## Finding the right biaxial strain in the (11-20) plane for a chosen volume per atom in CoNiPd (P3m1)

We look for the biaxial strain in the (11-20) plane that gives CoNiPd (P3m1) a volume per atom of 12.53 Å³, within 0.02 Å³. Each run is a SevenNet-0 calculation in SevenNet. Runs were possible at a fixed set of settings only. These were -3, -2, -1 and 0 %.

A first calculation at 0 % gives 12.65 Å³.

The search tries −1 % next and gets 12.52 Å³. The reason for this choice is simple. The value was too high, and stretching a crystal usually gives it more volume. That is within the tolerance, and the search ends.